**Strain along [1-100] under uniaxial stress as a route to a target volume per atom in GeBiSb3Te7 (P3m1)**

The aim is to find the strain along [1-100] under uniaxial stress at which GeBiSb3Te7 (P3m1) has a volume per atom of 31.930 Å³, within 0.020 Å³. Each run is a rev-vdW-DF2 calculation in Quantum ESPRESSO. A run can be set up at -2.4, -1.6, -0.8 and 0 %, but not at any other setting.

The search starts at 0 %. The result is 31.988 Å³. The current result is too high, and stretching a crystal usually gives it more volume. The search therefore continues with -1.6 %, which gives 31.804 Å³. By a linear estimate from the last two runs, the target lies at about -0.50 %. The next run uses the nearest setting, -0.8 %, and gives 31.887 Å³. The target of 31.930 Å³ lies between the results for -0.8 % and 0 %, which are neighbouring settings. Neither result is within the tolerance. The closer one is -0.8 %, with 31.887 Å³. A straight line between the two results reaches the target at about -0.46 %.